# Films with (110) faces with a given electron affinity

Which of 8 films with (110) faces has an electron affinity of 3.930 eV, within 0.090 eV? The electron affinity is calculated with vdW-DF-cx in SIESTA, one candidate at a time. Structures used here come from an earlier relaxation with PBE.

Known band gap of the candidates, from earlier calculations:

| candidate | crystal structure | film | band gap (eV) |
|---|---|---|---|
| AgPS3(110) | C2/m | 5.7 Å | 1.59 |
| HfGeTe4(110) | Cmc2_1 | 11.5 Å | 0.50 |
| B3P2N(110) | – | 10 Å, N at the surface | 0.73 |
| Al2O3(110) | C2/m | 11.4 Å | 3.18 |
| Y2Si2O7(110) | C2/m | 10.8 Å | 4.33 |
| Li2Te(110) | antifluorite | 11.5 Å | 2.97 |
| SiGeO4(110) | C222_1 | 5.1 Å | 4.24 |
| BP(110) | – | 10 Å, P at the surface | 0.52 |

Within films with (110) faces, earlier data link a larger band gap with a smaller electron affinity in most cases. This guides the choice, and the rule is not applied beyond films with (110) faces.

Starting with B3P2N(110), the calculated electron affinity is 4.259 eV.

This is too high, so a crystal with a larger band gap is next: AgPS3(110), with 1.59 eV. It gives 3.965 eV.

This crystal is the one sought, and the search ends after two runs.